Our task is to find the strain along [001] under uniaxial stress that brings the volume per atom of LaAlO3 (I4/mcm) to 10.64 Å³, within 0.02 Å³. Each trial is a calculation with PET-MAD-S 1.6, run in UPET. The available settings are limited to -3, -1.5, 0, +1.5 and +3 %. Other settings cannot be computed.

We start at +1.5 %. The result is 10.88 Å³. Here the result is too high. Since stretching a crystal usually gives it more volume, we can tell where to look rather than guess. The next run uses 0 %, and it yields 10.80 Å³. Drawing a straight line through the last two results, we expect the target near -3.0 %. We run at -3 %, the closest setting available, and obtain 10.64 Å³. We are now within the tolerance, and the search is complete.